For NaMgBO3 (C2/c), the strain along [100] under uniaxial stress is sought that gives a volume per atom of 10.23 Å³ to within 0.01 Å³. Each setting is evaluated with PBE in VASP. Calculations are available only at -1, -0.5, 0, +0.5 and +1 %, so the question can be answered only for these settings.

A first calculation is made at +0.5 % and gives 10.34 Å³.

As the result is too high and stretching a crystal usually gives it more volume, the search moves to -0.5 %. That run gives 10.26 Å³.

A linear estimate based on the last two results gives about -0.87 %. At -1 %, the nearest available setting, the value is 10.23 Å³.

With this value inside the tolerance, no further runs are needed.